At which pressure does the mean nearest-neighbour distance of NbVO5 (Cm) come to 1.768 Å, within 0.001 Å? We answer this with PBE calculations in CP2K. The workflow supports runs at 0, 4, 8, 12 and 16 GPa and at no other settings.

We start at 12 GPa, which gives 1.764 Å. The value so far is too low. Since pressure usually brings the atoms closer together, the next setting to try is 8 GPa, which gave 1.768 Å. This is close enough to the target of 1.768 Å, and the search ends after two runs.